### Finding a target band gap in crystals of two elements

Which of 11 crystals of two elements has a band gap of 4.99 eV, within 0.30 eV? We calculate the band gap one candidate at a time with HSE06@PBE in GPAW 26.7.0. Geometries were taken from an earlier relaxation with PBEsol.

Known values of the mean atomic mass for the candidates:

```
candidate             mean atomic mass (u)
MgTe (NiAs type)                        76
Cs2S (Pnma)                             99
SiO2 (P6_422)                           20
SiO2 (Ama2)                             20
BaS2 (I4/mmm)                           67
Ca2Ge (antifluorite)                    51
RbN3 (P4/mmm)                           32
LaCl3 (P6_3/m)                          61
HgF2 (rutile)                           80
GeO2 (Pccn)                             35
SiGe (R3)                               50
```

We use a trend from earlier results for crystals of two elements: where the mean atomic mass is higher, the band gap is mostly smaller.

The first candidate is SiO2 (P6_422). Its band gap comes out as 7.45 eV. Too high. Next is SiGe, whose mean atomic mass is higher, at 50 u. The result is 0.95 eV. The linear estimate is a mean atomic mass of about 31 u. The closest remaining candidate is RbN3, at 32 u, which gives 4.96 eV. This is the crystal we wanted. We stop here.